## Picking, from crystals of space group Pmm2, a crystal with a chosen minimum direct gap

The task is to find, among 8 crystals of space group Pmm2, a crystal whose minimum direct gap is 1.406 eV within 0.010 eV. Each candidate is computed in turn with PBEsol in CP2K 2026.2. These values were computed on structures relaxed beforehand with r2SCAN+rVV10. We start from the mean atomic mass, which is known for all candidates:

```json
[
  {"candidate": "WMo3S8", "mean atomic mass (u)": 60.68},
  {"candidate": "WMo3O8", "mean atomic mass (u)": 49.97},
  {"candidate": "Ca2TaBiO6", "mean atomic mass (u)": 56.61},
  {"candidate": "TaPb2BiO6", "mean atomic mass (u)": 90.03},
  {"candidate": "WMo3Te8", "mean atomic mass (u)": 124.37},
  {"candidate": "NbPb2BiO6", "mean atomic mass (u)": 81.23},
  {"candidate": "WMo3Se8", "mean atomic mass (u)": 91.95},
  {"candidate": "TaSn2BiO6", "mean atomic mass (u)": 72.33}
]
```

Among crystals of space group Pmm2, earlier results show that the minimum direct gap is mostly smaller where the mean atomic mass is higher. This rule guides the search. For WMo3S8, the first candidate, the result is 1.517 eV. To bring the result down, the search picks a crystal with a higher mean atomic mass: TaSn2BiO6 (72.33 u). It gives 1.527 eV. Here the rule of thumb fails: TaSn2BiO6 lies further from the target, so more than mean atomic mass matters. The search proceeds. To bring the value down, NbPb2BiO6 is calculated (mean atomic mass 81.23 u, higher): 1.433 eV. A straight line through the last two results puts the target at a mean atomic mass of about 83.79 u. Of the remaining candidates, TaPb2BiO6 (90.03 u) comes nearest and gives 1.403 eV. Here we have found the crystal in question, and no further run is needed.